### Finding the biaxial strain in the (001) plane that gives SnSiO4 (Cmmm) a chosen band gap

Calculations with G0W0@PBE in VASP 6.6.1 seek the biaxial strain in the (001) plane at which the band gap of SnSiO4 (Cmmm) equals 4.28 eV, within 0.02 eV. Before the calculations, all structures were relaxed with PBEsol. Runs can be made at -0.75, 0, +0.75 and +1.5 % only.

At 0 %, the first result is 4.14 eV. This lies below the target. To find the direction, a run at +0.75 % follows. It yields 3.99 eV. A linear estimate from the last two runs puts the target near -0.70 %. The closest setting is -0.75 %, which gives 4.29 eV. The result lies within the tolerance. No further runs were needed.